### The longitudinal speed of sound of crystals of space group P3m1 and the search for a prescribed value

The following question is considered: which of 14 crystals of space group P3m1 has a longitudinal speed of sound of 8.12 km/s, within 0.20 km/s? The longitudinal speed of sound is obtained with PET-OMat-S in UPET, one candidate after another.

The candidates are listed below together with their mean atomic mass, which is already known.

```
candidate,mean atomic mass (u)
EuGeN2,63.15
Al4PN3,22.62
Ca2PH,28.03
Zr3HfAl2C2,66.27
Mg4SiGeO8,23.28
Mn2TeSe,79.11
NiRhBiAs,111.38
Mg3Cd3SeS5,54.12
Si14GeC,29.86
Ti2Al9Ni2Cu2,38.87
NiPtIr2,159.55
ZnCd2Hg3Te6,138.13
Sr2PH,51.81
CoNi2Cu,59.97
```

Among crystals of space group P3m1, earlier results indicate that the longitudinal speed of sound is mostly lower where the mean atomic mass is higher. The candidates are selected with this in mind.

The calculation is first performed for EuGeN2, yielding a longitudinal speed of sound of 3.94 km/s. A crystal with a lower mean atomic mass is needed because the last value is too low. The choice falls on Al4PN3 (mean atomic mass 22.62 u), which gives 9.14 km/s. A straight line through the last two points meets the target at a mean atomic mass of about 30.57 u. The candidate nearest to this among those left is Si14GeC (29.86 u), which gives 7.99 km/s. The result lies within the tolerance of the target, so this is the crystal that was looked for, and the search is concluded after three runs.